### Finding the share of Ge replaced by Sn at which SiGe3O8 (Pmmm) reaches a target mean nearest-neighbour distance

We sought the share of Ge replaced by Sn at which the mean nearest-neighbour distance of SiGe3O8 (Pmmm) reaches 1.9332 Å, within 0.0040 Å, using rigid-ion Morse calculations in LAMMPS 22 Jul 2025. Only the settings 0, 33.3, 66.7 and 100 % are accessible in the present set of runs.

At 0 %, the initial calculation yields 1.8638 Å.

33.3 % was tried next, because the first run, made at the end of the range of settings, gave a value that was too low and left candidates on one side only. It gave 1.8727 Å.

That step was correct in direction but too short. At 100 %, further on, the result is 1.9357 Å.

Since this result is within the tolerance, no further runs were needed. In total, the search took three runs.

The interpolated setting for exactly 1.9332 Å is about 97.4 %.